Among 14 crystals of three elements, we look for a band gap of 1.791 eV, allowing 0.100 eV. Candidates are calculated one after another with rSCAN in GPAW. Before the calculations, the structures were relaxed using r2SCAN+rVV10. The table below gives the known mean atomic mass of every candidate.

\begin{tabular}{lrr}
\hline
candidate & structure & mean atomic mass (u) \\
\hline
ScBN2 & P-62m & 21 \\
B2PN & Pm & 17 \\
BiFeO3 & P4mm & 63 \\
Ge2TeSe & P2\_1/m & 88 \\
WMoSe6 & Amm2 & 94 \\
GaPN2 & P-62m & 32 \\
GaBN2 & P-62m & 27 \\
ScFeO3 & P4mm & 30 \\
B2PN & Amm2 & 17 \\
InBN2 & P-62m & 38 \\
WMo3S8 & Pmm2 & 61 \\
AlBN2 & P-6m2 & 16 \\
InBN2 & P-6m2 & 38 \\
ReSnS4 & P2/m & 72 \\
\hline
\end{tabular}

Since earlier results for crystals of three elements mostly pair a higher mean atomic mass with a smaller band gap, we choose candidates accordingly.

The first result, for Ge2TeSe, is 0.341 eV. The result is below the target. Next is WMo3S8, with a lower mean atomic mass of 61 u, giving 0.991 eV. By a linear estimate the target lies at a mean atomic mass of about 28 u. GaBN2 (27 u) is the nearest candidate left and gives 2.749 eV. The value is above the target. The next candidate should have a higher mean atomic mass. InBN2 (P-62m) has 38 u, and it gives 1.284 eV. Drawing a straight line through the latest two results gives a mean atomic mass of about 34 u. We calculate GaPN2 (32 u) and obtain 0.000 eV. Against expectation, GaPN2 moved the result away from the target. The mean atomic mass is clearly only part of the picture, and we continue. Since the value falls short, we try ScFeO3, whose mean atomic mass is lower at 30 u. It gives 1.792 eV. This crystal fits the search, and no further candidates need to be checked.